## Search among crystals of four elements by minimum direct gap

Calculations with LAK in VASP are made, candidate by candidate, to find which of 9 crystals of four elements reaches a minimum direct gap of 2.93 eV within 0.08 eV. The calculations were performed on structures relaxed in advance with PBEsol.

Known values of mean atomic mass for all candidates are given in the following table.

| candidate | structure | mean atomic mass (u) |
|---|---|---|
| Rb2IBrO6 | Cm | 47 |
| Cs4NiPdAs4 | C2/m | 100 |
| KSc2AgTe4 | P2/m | 93 |
| K2IBrO6 | Cm | 38 |
| Ba2HfPbO6 | P4/mmm | 76 |
| BaGe2PbO6 | P4/mmm | 59 |
| Al2In5As6P | Imm2 | 79 |
| Ba2CuClO2 | R-3m | 68 |
| Zn4HgSe2S3 | R3m | 72 |

Among crystals of four elements, a higher mean atomic mass has mostly gone with a smaller minimum direct gap in earlier results. The choice of candidate is guided by this. The first candidate is BaGe2PbO6, with a calculated minimum direct gap of 0.50 eV. As the last value lies below the target, K2IBrO6, with a lower mean atomic mass of 38 u, follows. It yields 2.90 eV. This is the crystal that was looked for. The search is concluded after two runs.